**Selecting by ionisation energy from a set of sheets that contain hafnium**

Which of 10 sheets that contain hafnium has an ionisation energy of 6.328 eV, within 0.030 eV? The ionisation energy is calculated with PBE0@PBE in GPAW 26.7.0, one candidate at a time. The crystal structures used here had been relaxed beforehand with r2SCAN+D3(BJ).

For each candidate, the band gap is available from earlier calculations, as listed here.

| candidate | form | band gap (eV) |
|---|---|---|
| HfSe2 | 4 layers | 1.972 |
| HfS3 | 2 layers | 2.733 |
| HfS2 | 4 layers | 2.768 |
| Hf3Se5S | 2 layers | 2.140 |
| HfSeS | turned 180°, Se over Hf | 2.295 |
| Hf2SeS3 | 2 layers | 2.448 |
| Zr2Hf3SeS9 | single layer | 2.721 |
| Hf2Se3S | single layer | 2.148 |
| ZrHf4Se10 | single layer | 2.070 |
| ZrHf3Se8 | 2 layers | 1.953 |

We can be guided by a trend seen before in sheets that contain hafnium: those with a larger band gap mostly have a higher ionisation energy. A calculation for Hf2SeS3 comes first and yields 6.884 eV. The result is above the target. The next candidate should have a smaller band gap, so we take ZrHf3Se8 (1.953 eV) and obtain 6.345 eV. We have found the crystal we were looking for, which ends the search.